Our goal is a crystal with a work function of 3.40 eV, within 0.07 eV, among 10 films with (0001) faces. With PBEsol in Quantum ESPRESSO, we calculate one candidate at a time until we find one. The table below lists the mean nearest-neighbour distance of every candidate, taken from earlier calculations.

```
candidate	crystal structure	film	mean nearest-neighbour distance (Å)
Te(0001)	P3_121	10.0 Å	2.8138
Ba5Pb9Sb6(0001)	–	14 Å, Sb at the surface	3.2993
Sc(0001)	hcp	5.1 Å	3.0084
Zr6SiCN2(0001)	–	10 Å, Si at the surface	2.2679
NbW2Mo4(0001)	–	13 Å, Nb at the surface	2.6323
Rh2O3(0001)	R-3c	4.6 Å	1.9172
Zr3Nb2(0001)	–	13 Å, Nb at the surface	2.9718
TiNi3(0001)	P6_3/mmc	14.4 Å	2.4543
Al3Cu2(0001)	P-3m1	5.0 Å	2.4861
Li(0001)	hcp	20.0 Å	2.9968
```

Since earlier results for films with (0001) faces show that those with a larger mean nearest-neighbour distance mostly have a smaller work function, we let the mean nearest-neighbour distance guide our choice.

As a first candidate we take TiNi3(0001), which gives 5.12 eV. Too high. A crystal with a larger mean nearest-neighbour distance should bring us closer, so we try Ba5Pb9Sb6(0001) with 3.2993 Å, which gives 3.46 eV. That makes this crystal the one sought, and no further candidates need to be checked.